Crystals that contain niobium: search for a crystal with the required density

The task was to find which of 11 crystals that contain niobium has a density of 11.791 g/cm³, within 0.300 g/cm³. The density was calculated for one candidate at a time with PBEsol in VASP. The mean atomic mass was known for each candidate in advance:

| candidate | structure | mean atomic mass (u) |
|---|---|---|
| ScNbGa2 | Pmm2 | 69.33 |
| ZrNbNi2 | Pm | 75.38 |
| Hf2NbFeO8 | Cmm2 | 52.81 |
| NbW | CsCl type | 138.37 |
| Ti2Nb3CrN6 | P3m1 | 42.54 |
| TiNbRe2 | C2/m | 128.30 |
| NbIr6Mo | P-6m2 | 167.77 |
| NbWSi3Ge | Pm | 72.27 |
| TiNbSi2 | Pmm2 | 49.24 |
| Zr2HfNb2C2N3 | Imm2 | 61.28 |
| Hf2NbCN2 | Immm | 81.65 |

For crystals that contain niobium, earlier results indicated that the density was mostly higher where the mean atomic mass was higher. The search made use of this.

1. The first candidate was TiNbSi2, with a density of 5.513 g/cm³.
2. To bring the value up, a higher mean atomic mass was needed. TiNbRe2, at 128.30 u, was calculated and returned 13.942 g/cm³.
3. With the result too high, the search moved to a lower mean atomic mass: Hf2NbCN2 (81.65 u), which gave 11.994 g/cm³.

The result met the target of 11.791 g/cm³ within the tolerance, so this was the crystal being sought.